### Tuning the mean nearest-neighbour distance of Fe2NiPt (Cmmm) by biaxial strain in the (010) plane

Target: a mean nearest-neighbour distance of 2.538 Å for Fe2NiPt (Cmmm), within 0.004 Å. Calculations with PBEsol in VASP search over biaxial strain in the (010) plane. Only the settings -3, -2, -1 and 0 % are available for runs.

A first calculation at -2 % yields 2.511 Å.

The current value is too low. As stretching a crystal usually moves its atoms apart, the search steps to -1 % and obtains 2.537 Å.

That is close enough to 2.538 Å, within tolerance, so no further run is made.